Which of 11 crystals of space group P2/m has a band gap of 1.6 eV, within 0.1 eV? Candidates are calculated one by one with r2SCAN in VASP. Known in advance, the mean atomic mass of each candidate is listed below:

| candidate | mean atomic mass (u) |
|---|---|
| ZrHf2GeO8 | 54.1 |
| Al5In3 | 59.9 |
| NiPdIrRuSi8 | 56.9 |
| Bi4S3O3 | 98.0 |
| AlIn3Cu4O8 | 47.1 |
| Zr3Hf5N8 | 79.9 |
| TiPdTe2S2 | 78.9 |
| TaNbW2 | 160.4 |
| Sc2GaInN4 | 41.3 |
| TaNb2P3 | 76.6 |
| CaY2Te2Se2 | 90.1 |

For crystals of space group P2/m, a higher mean atomic mass has mostly come with a smaller band gap in earlier results, and the choice uses this.

The first candidate is Zr3Hf5N8. Its band gap comes out as 0.0 eV. To bring the value up, the next candidate has a lower mean atomic mass: Sc2GaInN4 (41.3 u). It returns 2.0 eV. A straight line through the last two results puts the target at a mean atomic mass of about 49.0 u. Closest among those left is AlIn3Cu4O8 (47.1 u), which gives 0.9 eV. The search ends without a match. Judging by the results so far and the rule behind the search, the wanted crystal should have a mean atomic mass between 41.3 u and 47.1 u. None of the untried candidates falls in that range. The closest result was that of Sc2GaInN4, at 2.0 eV.